## Biaxial strain in the (010) plane as a control on the minimum direct gap of TaSbP4O10 (Pc)

At which biaxial strain in the (010) plane does the minimum direct gap of TaSbP4O10 (Pc) come to 2.67 eV, within 0.01 eV? Calculations with HSE06+D3(BJ) in the unnamed plane-wave code are used to answer this. Before these calculations, all structures were relaxed with PBE. Only the settings -1.5, -1, -0.5 and 0 % were available for the runs.

The search begins at 0 %, with a result of 2.70 eV. With the first setting already at the limit of the range and its result too high, every remaining candidate lies on one side. Next in line is -0.5 %, with a result of 2.67 eV. With this value inside the tolerance, the search stops after two runs.